For NaNO3 (R-3c), which pressure gives an electronic permittivity of 2.268, to within 0.009? Calculations with PBE, run in VASP 6.6.1, will tell us. The runs are restricted to 0, 1.5, 3 and 6 GPa, and no other settings can be used.

The first run, at 0 GPa, gives 2.210. At the extreme setting the value is too low. With no setting further out to try, the search has to continue on the opposite side, and 3 GPa is the next candidate. Its result is 2.314. A linear estimate from the last two runs puts the target at about 1.7 GPa. The nearest setting we can use is 1.5 GPa, giving 2.267. This result is close enough to the target, so no further runs are needed.